# Setting the volume per atom of GeTe (R3m) by varying the share of Ge replaced by Sn

At which share of Ge replaced by Sn does the volume per atom of GeTe (R3m) come to 30.16 Å³, within 0.20 Å³? This is determined with PET-OMAD-S in UPET. No settings other than 0, 25, 50, 75 and 100 % were considered in the runs.

Starting at 25 %, a value of 27.56 Å³ is obtained. This is too low, and the direction of the required change is not known from one run, so a second run is made at 50 %. It gives 28.95 Å³. From the last two runs, a straight line suggests about 72 %. The closest setting available is 75 %, which yields 30.10 Å³. The target is thus met within the tolerance after three runs.